The goal is a volume per atom of 22.618 Å³ for GaAlAs2 (P-4m2), with a tolerance of 0.020 Å³, and the setting we vary is the biaxial strain in the (001) plane. Each run is a PET-OMAD-S calculation in UPET. We can only run the calculation at a fixed set of settings, namely -1.5, -1, -0.5 and 0 %.

So first we try 0 %. That gives 22.836 Å³. The current value is too high. It is known that stretching a crystal usually gives it more volume. Following that, the next setting is -1 %, with a result of 22.604 Å³. That meets the target of 22.618 Å³ within the tolerance. The search took two runs in total.